**Exercise: choosing from crystals of space group P3m1 that contain nitrogen by Young's modulus**

Using MACE-MPA-0 in MACE, we calculated the Young's modulus of one candidate at a time, looking among 14 crystals of space group P3m1 that contain nitrogen for a value of 103.3 GPa within 10.0 GPa.

From earlier calculations, the volume per atom was available for all candidates, as shown here.

```
candidate	volume per atom (Å³)
HfWCN	11.2
AlGaIn6N8	14.7
Ta3Nb3CN2	13.6
CdGeN2	14.0
Ti2Mo2CN3	10.1
NbMo3C2N2	10.5
HfTiVN3	10.0
AlIn3Sb3N	29.2
Al5GaAs3N3	16.0
MgHfN2	12.6
TiVCN	9.2
AlBPN	11.7
Ta3Nb5N8	10.9
Al5GaP3N3	15.2
```

Among crystals of space group P3m1 that contain nitrogen, earlier results showed that the Young's modulus was mostly lower where the volume per atom was larger. The search followed this trend. The first candidate was Ta3Nb5N8, whose Young's modulus came out as 455.3 GPa. The last value exceeded the target, so AlIn3Sb3N, with its larger volume per atom of 29.2 Å³, was calculated next, giving 15.4 GPa. Since the value was below the target, the search moved to a smaller volume per atom with Al5GaAs3N3, at 16.0 Å³, which gave 97.7 GPa. With the value inside the tolerance around the target of 103.3 GPa, this crystal was the answer, found after three runs.